### Finding the biaxial strain in the (0001) plane that gives B2SbP (R3m) a chosen minimum direct gap

For B2SbP (R3m), the minimum direct gap should reach 1.100 eV, within 0.020 eV. The biaxial strain in the (0001) plane needed is found with PBE in FLEUR. Before these calculations, all structures had been relaxed with PBEsol. Calculations are available only at 0, +1, +2 and +3 %.

Starting at 0 %, the value is 1.557 eV. At the first setting, which lies at one end of those available, the value is too high. It follows that the next candidate is +1 %. This run gives 1.413 eV. Through the last two results, a straight line meets the target at about +3.2 %, so the next run is at +3 %. It gives 1.107 eV. This meets the target of 1.100 eV within the tolerance after three runs.